**Finding the strain along [0001] under uniaxial stress at which GaInO3 (P6_3/mmc) reaches a given mean nearest-neighbour distance**

At which strain along [0001] under uniaxial stress does the mean nearest-neighbour distance of GaInO3 (P6_3/mmc) come to 2.011 Å, to within 0.001 Å? We answer this question with MACE-MPA-0+D3(BJ) calculations in MACE. Runs may be carried out at -1.5, 0, +1.5 and +3 %, and at no other settings.

The calculation at 0 %, our starting point, gives 2.004 Å. As the value found so far is too low and stretching a crystal usually moves its atoms apart, the search continues with +1.5 %. The result at this setting is 2.011 Å. This agrees with the target within the tolerance, and the search concludes.